### Finding the share of Fe replaced by Co that gives FeNi (C2) a target lattice parameter c

This work finds, by EAM calculations with LAMMPS, the share of Fe replaced by Co for which the lattice parameter c of FeNi (C2) equals 4.356 Å to within 0.001 Å. Within this study, simulations are restricted to 0, 5.56, 8.33 and 16.67 %.

A first calculation at 8.33 % returns 4.366 Å.

The value exceeds the target. Since a single run gives no direction, we try 0 % next, obtaining 4.377 Å.

From a straight line through the two latest results, the target lies near 15.9 %. We use 16.67 %, the closest setting, and obtain 4.356 Å.

The search ends at 16.67 % with 4.356 Å, after three runs.